The question is which of 9 crystals of space group I-42m that contain nitrogen has a band gap of 3.09 eV, within 0.10 eV. The band gap is calculated with HSE06@PBE in GPAW, one candidate at a time. All calculations start from geometries that had been relaxed with PBEsol.

The table below gives the known mean atomic mass of every candidate.

| candidate | mean atomic mass (u) |
|---|---|
| Al2GaInN4 | 36.82 |
| GaAl3N4 | 25.84 |
| BaSrTa2N2O4 | 67.89 |
| CsKY2Cd2N4 | 63.07 |
| Al4As3N | 43.34 |
| Al2GaBN4 | 23.82 |
| Ga3AlN4 | 36.52 |
| Ga4As2PN | 59.21 |
| Mg2SiSnN4 | 31.43 |

Earlier results for crystals of space group I-42m that contain nitrogen show that those with a higher mean atomic mass mostly have a smaller band gap, and this trend guided the choice. The initial candidate, CsKY2Cd2N4, has a calculated band gap of 1.07 eV. The value being too low, the search turns to Al2GaInN4, which has a lower mean atomic mass (36.82 u). Its calculated value is 3.12 eV. The calculation for Al2GaInN4 yields 3.12 eV, in agreement with the target of 3.09 eV.